Calculations with PBEsol in VASP show at which pressure the lattice parameter a of RuMoCN (P-6m2) comes to 2.8482 Å, within 0.0009 Å. The calculations can be done at 0, 2, 4 and 6 GPa only.

We start at 0 GPa. The result is 2.8667 Å.

A value that is too high calls for a change of setting. Since pressure usually shortens the lattice parameters, the change went toward 4 GPa. This gave 2.8545 Å.

A linear estimate from the last two runs points to about 6.1 GPa. We run the closest setting, 6 GPa, and get 2.8486 Å.

The value falls within the tolerance. The search took three runs in all.

The table shows the full set of runs in their original order.

```
pressure (GPa)   a (Å)
0               2.8667
4               2.8545
6               2.8486
```